Matching a required ionisation energy within a set of films that contain lanthanum

Calculations with PBEsol in VASP were run one candidate at a time to find which of 10 films that contain lanthanum gives an ionisation energy of 6.787 eV within 0.100 eV. Previously calculated mean nearest-neighbour distances of the candidates are listed below.

| candidate | crystal structure | film | mean nearest-neighbour distance (Å) |
|---|---|---|---|
| LaLuO3(11-20) | P3m1 | 3.7 Å | 2.14 |
| LaSb(110) | rock salt | 4.6 Å | 3.06 |
| LaTaSi2O8(100) | I-4m2 | 3.4 Å | 1.73 |
| La2YCu3O6(110) | C2/m | 10.8 Å | 1.91 |
| LaNbSi2O8(100) | I-4m2 | 3.4 Å | 1.73 |
| La2Zn2SbAsO2(100) | – | 8 Å, As at the surface | 2.39 |
| LaCuSeO(100) | P4/nmm | 8.0 Å | 2.32 |
| La2SO6(001) | C2/c | 15.9 Å | 1.86 |
| La2ZnNiO6(11-20) | R-3 | 8.2 Å | 1.97 |
| LaYO3(010) | P2_1/m | 3.8 Å | 2.17 |

For films that contain lanthanum, earlier results indicated that the ionisation energy was mostly lower where the mean nearest-neighbour distance was larger. The search made use of this. The search started with La2ZnNiO6(11-20), which gave 6.054 eV. To bring the value up, a smaller mean nearest-neighbour distance was needed. LaTaSi2O8(100), at 1.73 Å, was calculated and returned 6.745 eV. This crystal matched the requirement, and the search ended after two runs.